# Density as a criterion for choosing among crystals that contain titanium

Among 11 crystals that contain titanium, one is sought whose density equals 5.661 g/cm³ to within 0.200 g/cm³. Candidates are calculated in turn with r2SCAN, using the unnamed plane-wave code. The mean atomic mass is already known for each candidate and is listed below:

```
candidate   structure  mean atomic mass (u)
TiSi        rock salt                 37.98
HfTiW2O8         Cmm2                 60.17
TiNb2CN2        P-6m2                 45.62
Ti2CuMo        P4/mmm                 63.81
TiO           WC type                 31.93
Ti4Co7Ge6       Im-3m                 61.16
Ba2CaTi3O9       Cmmm                 40.16
HfTiSiGeO8         Pm                 37.92
Ba3HfTi2O9      P-3m1                 55.35
TiWCO             R3m                 64.93
TiTa3           Fm-3m                147.68
```

For crystals that contain titanium, previous results indicate that the density is mostly higher where the mean atomic mass is higher. The choice of the next candidate is based on this trend.

Ti4Co7Ge6 is calculated first and gives 7.895 g/cm³. A lower mean atomic mass is called for, as the last value was too high. For HfTiSiGeO8, with a mean atomic mass of 37.92 u, the calculation gives 6.311 g/cm³. The value lies above the target. The search therefore turns to TiO, whose mean atomic mass of 31.93 u is lower, and obtains 5.528 g/cm³. Since this result is within the tolerance, the crystal in question is the one looked for.